This search went through 11 crystals that contain gallium to find one with a minimum direct gap of 1.4 eV, within 0.1 eV, with the minimum direct gap obtained for each candidate in turn from PBEsol calculations in SIESTA.

For each candidate, the volume per atom was available from previous calculations. These values are listed here.

\begin{tabular}{lrr}
\hline
candidate & structure & volume per atom (Å³) \\
\hline
GaBAs2 & R3m & 18.386 \\
YSc2Ga2N5 & R3m & 11.159 \\
Zn2GaIn3O8 & R-3m & 12.314 \\
GaN & wurtzite & 11.514 \\
AlGaAu2O4 & R-3m & 11.630 \\
ScAl2GaO6 & R3 & 9.668 \\
ScAlGa2N4 & Pm & 11.934 \\
Sc2Ga2SiO8 & C2/m & 11.559 \\
AlGaO3 & R3m & 9.665 \\
GaAl3N4 & P-4m2 & 10.784 \\
AlGa3Sb2P2 & Amm2 & 24.619 \\
\hline
\end{tabular}

Previous results for crystals that contain gallium pointed to a smaller minimum direct gap in those with a larger volume per atom, and this served as the guide for the search.

AlGaAu2O4 was taken first, and its minimum direct gap came out at 1.9 eV. Because the last result was too high, Zn2GaIn3O8, with a larger volume per atom of 12.314 Å³, was calculated next and gave 1.4 eV. That result matched 1.4 eV within the tolerance, so the search stopped after two runs.